Which of these 14 crystals that contain selenium has a longitudinal speed of sound of 3.449 km/s, within 0.100 km/s? We calculate the longitudinal speed of sound one candidate at a time with PBEsol in the unnamed plane-wave code.

The table below collects the volume per atom of each candidate, taken from earlier calculations.

| candidate | structure | volume per atom (Å³) |
|---|---|---|
| RbCeSeO | Pmm2 | 30.5 |
| Sc5As4Se | I4/m | 19.8 |
| Al2TeSeS | Cc | 26.3 |
| ZnCu2GeSe4 | I-4 | 21.4 |
| SnPb3Se4 | Cmmm | 27.9 |
| Mg2SeS | R-3m | 18.8 |
| Ga2Cu2Se3S | C2 | 20.6 |
| Sn4Te3Se | R3m | 30.4 |
| Cu2HgSiSe4 | I-42m | 22.0 |
| HfTiSe4 | P2_1 | 21.2 |
| Zn3HgSeS3 | R3m | 21.4 |
| Pd3PtSe8 | R-3 | 19.3 |
| Nb3Se4 | P6_3/m | 21.2 |
| CdCu2SiTe3Se | Cm | 25.9 |

Earlier results for crystals that contain selenium show that those with a larger volume per atom mostly have a lower longitudinal speed of sound. We use this to guide the choice.

1. The search opens with Zn3HgSeS3. Its longitudinal speed of sound is 4.363 km/s.
2. Too high. Going to a larger volume per atom, we tried CdCu2SiTe3Se (25.9 Å³) and got 3.928 km/s.
3. To bring the value down to the target, we chose a crystal with a larger volume per atom, namely SnPb3Se4 at 27.9 Å³. The result is 3.460 km/s.

So this is the crystal we were looking for, and the search ends after three runs.